Here 13 crystals that contain selenium are searched for an effective hole mass of 0.39 mₑ, within 0.02 mₑ, with one candidate at a time calculated by mBJ in VASP. All structures had first been relaxed with PBEsol. Earlier calculations provide the band gap for every candidate, as collected in the following table.

| candidate | structure | band gap (eV) |
|---|---|---|
| GaAgSeS | Cc | 1.816 |
| Cd2HgTe2Se | P3m1 | 0.758 |
| Hg2Pb2Te2SeS | Pmm2 | 0.639 |
| Ag3AsSe3 | R3c | 0.965 |
| LiZnPSe4 | I-4 | 2.249 |
| Mg3ZnSe2S2 | P3m1 | 3.554 |
| Zn2CdTeSe2 | P3m1 | 1.890 |
| CaZn2SeS2 | P3m1 | 3.281 |
| Mg4Zn4Se3S5 | R3m | 3.347 |
| CdPb3Se3S | R3m | 1.107 |
| Cd6Te5Se | P3m1 | 1.570 |
| ZnHgSe2 | P3m1 | 1.016 |
| ZnSe | wurtzite | 2.915 |

The choice is guided by earlier results for crystals that contain selenium: in these, a larger band gap mostly comes with a larger effective hole mass.

The first candidate is ZnSe, and its effective hole mass comes out as 0.45 mₑ.

Too high a result calls for a smaller band gap, and LiZnPSe4, with 2.249 eV, gives 0.89 mₑ.

Against expectation, LiZnPSe4 led away from the target, so factors besides the band gap matter. The search continues nonetheless. Since the result is too high, the next candidate has a smaller band gap. This is Cd2HgTe2Se, at 0.758 eV, and it gives 0.21 mₑ.

Taking a straight line through the last two results, a band gap of about 1.153 eV should meet the target. This makes CdPb3Se3S, at 1.107 eV, the next choice, and it gives 0.29 mₑ.

Linear estimation from the last two results suggests a band gap of about 1.543 eV. Nearest among those left is Cd6Te5Se, with 1.570 eV, which gives 0.38 mₑ.

The crystal thus meets the target within the tolerance, and the search ended.